# Adjustment of biaxial strain in the (0001) plane to set the density of ZnTe (wurtzite)

Target: a density of 5.441 g/cm³ for ZnTe (wurtzite), to within 0.020 g/cm³. Variable: biaxial strain in the (0001) plane. Calculations: PBE+D3(BJ), Quantum ESPRESSO 7.5. Calculations are available only at -1.5, 0, +1.5 and +3 %.

Run 1: +1.5 %, result 5.566 g/cm³. The result is too high. The next setting, +3 %, was taken on the side indicated by the fact that stretching a crystal usually lowers its density. It gave 5.447 g/cm³. This satisfies the tolerance for the target value 5.441 g/cm³, and the search ends after two runs.